## Density across crystals of space group P4mm: a search for a target value

The target is a density of 5.199 g/cm³, with a tolerance of 0.300 g/cm³. We compute candidates from 12 crystals of space group P4mm one after the other, using TPSS in VASP.

The mean atomic mass is already known for every candidate. The table lists it:

```
candidate    mean atomic mass (u)
PbTiO3                         61
TiGeO3                         34
Sr2Li2SeSF2                    42
TiAlPtW                       113
BaTiO3                         47
MnCoPdPt                      104
KNbO3                          36
SnPbO3                         75
Rb2Mg2SbP                      62
KIn2PC                         62
RbNbO3                         45
Al2NiRu                        53
```

Among crystals of space group P4mm, a higher mean atomic mass mostly goes with a higher density, according to earlier results. We use this to pick the next candidate.

The search opens with RbNbO3. Its density is 4.398 g/cm³. Too low. Next comes Al2NiRu, with a higher mean atomic mass of 53 u. We obtain 7.001 g/cm³. Drawing a straight line through the last two results, we expect the target at a mean atomic mass of about 47 u. The nearest candidate left is BaTiO3 (47 u), which yields 5.956 g/cm³. The search ends here without a match. The results so far and the search rule place the wanted mean atomic mass between 45 u and 47 u, but none of the untried candidates falls in that range. The closest value comes from BaTiO3, at 5.956 g/cm³.